Choice of strain along [100] under uniaxial stress for a target maximum zone-centre phonon frequency without LO shift of Y6AlInN8 (C2/m)

The aim is to find the strain along [100] under uniaxial stress at which the maximum zone-centre phonon frequency without LO shift of Y6AlInN8 (C2/m) reaches 599.2 cm⁻¹, within 0.6 cm⁻¹. Calculations with PET-OMAD-S in UPET 0.3.1 are used. Only the settings -0.75, 0, +0.75 and +1.5 % are accessible to the calculations.

The first run, at +1.5 %, gives 596.0 cm⁻¹.

With the value of the first run too low at the extreme setting, the search can proceed in one direction only. It continues with 0 %, giving 603.2 cm⁻¹.

The last two runs, joined by a straight line, point to about +0.83 %. The nearest setting, +0.75 %, gives 599.5 cm⁻¹.

The result is within tolerance, which ends the search after three runs.